Uniaxial stress of WS2 (P6_3/mmc) as a function of strain along [11-20] under uniaxial stress

We look for the strain along [11-20] under uniaxial stress that gives WS2 (P6_3/mmc) a uniaxial stress of 2.668 GPa, to within 0.600 GPa. Each run is a PBE+D3(BJ) calculation in GPAW. Only a limited set of settings is available. It consists of -2.4, -1.2, +1.2 and +2.4 %.

The search begins at +2.4 %, with a result of 5.256 GPa. We know that more stretching needs more tensile stress. The current value is too high. This points to +1.2 % as the next setting. The result is 2.761 GPa. This is close enough to 2.668 GPa. The answer is +1.2 %, with 2.761 GPa, after two runs.